The target is an elastic constant C11 of 244.90 GPa for Mg3ZnO4 (I4/mmm), with a tolerance of 5.00 GPa. The setting varied is biaxial strain in the (001) plane, and each point is calculated with PBEsol in Quantum ESPRESSO. Calculations are available only at 0, +1.2, +2.4 and +3.6 %.

Starting from 0 % gives 283.15 GPa. Too high a value from the first run, made at the outermost setting, leaves one side to search. Running +1.2 % next yields 245.42 GPa. With the result this close to 244.90 GPa, within the tolerance, no further runs are needed. The search took two runs.